Screening crystals of space group P-3m1 by elastic constant C33

We searched 10 crystals of space group P-3m1 for one with an elastic constant C33 of 305.66 GPa, within 20.00 GPa, computing the elastic constant C33 of each candidate in turn with PET-OMAD-S in UPET.

From earlier calculations, the candidates have the following values of volume per atom.

```
candidate  volume per atom (Å³)
Zr3CN2                     12.1
Al3Pt2                     15.9
Cd3Pd2                     19.2
Ti2MoN3                     9.5
NbBiTe2                    26.5
W3Mo5N8                     9.9
ZrTaN2                     11.4
Sc2C                       17.5
KAu3Se2                    26.7
Si3C                       14.5
```

For crystals of space group P-3m1, earlier results show a lower elastic constant C33 mostly where the volume per atom is larger, so this trend guides the search. For Ti2MoN3, the first candidate, the elastic constant C33 is 405.47 GPa. Since the result is too high, we chose Zr3CN2, whose volume per atom is larger at 12.1 Å³, and obtained 380.73 GPa. A linear estimate from the last two results points to a volume per atom of about 20.0 Å³. Among those left, Cd3Pd2 (19.2 Å³) is closest, with a result of 198.95 GPa. Joining the last two results by a straight line suggests a volume per atom of roughly 15.0 Å³. The closest remaining candidate is Si3C, at 14.5 Å³, which yields 310.33 GPa. The result falls within the tolerance, so this is the crystal the search was looking for.